## Searching among crystals that contain palladium for a prescribed maximum atomic spin moment

Among 14 crystals that contain palladium, we seek one whose maximum atomic spin moment is 2.899 μB within 0.090 μB, calculating candidates one by one with revPBE in SIESTA. Before these calculations, the structures were relaxed using PBE.

The table below lists the density of states near the Fermi level of each candidate, taken from calculations carried out previously.

```
candidate	structure	DOS within 0.2 eV of the Fermi level (states/eV per atom)
FePdPt	P3m1	0.8
Ni3Pd	P4/mmm	1.7
FePd	R-3m	0.9
Fe3PdN	Pm-3m	0.8
Fe5Pd	P-6m2	1.2
MnCoPd2	Cm	0.7
Co5Pd	P-6m2	0.9
CoNiPd2	Cm	1.2
FeCoPd2	Cm	0.8
VPd2Pb	Heusler	1.0
Ni5Pd	P-6m2	2.1
CoPd2Pt	Cm	1.1
Fe4Pd	I4/mmm	0.9
Ni3Pd	C2/m	1.7
```

Which candidate to try is decided with reference to crystals that contain palladium, for which earlier work shows that a higher density of states near the Fermi level is mostly accompanied by a smaller maximum atomic spin moment. The calculation for Fe5Pd, the first candidate, yields 2.694 μB. Being too low, the result points towards a lower density of states near the Fermi level. The choice falls on VPd2Pb (1.0 states/eV per atom), which gives 2.488 μB. Against expectation, VPd2Pb lies further from the target than before, which shows that the density of states near the Fermi level alone does not decide the outcome. We proceed with the search. As the result falls short of the target, the next candidate should have a lower density of states near the Fermi level. FePdPt, with 0.8 states/eV per atom, yields 3.120 μB. The next candidate, FePd, has a higher density of states near the Fermi level, namely 0.9 states/eV per atom, since the last result was too high. Its value is 2.961 μB. This crystal therefore meets the requirement, and the search is complete.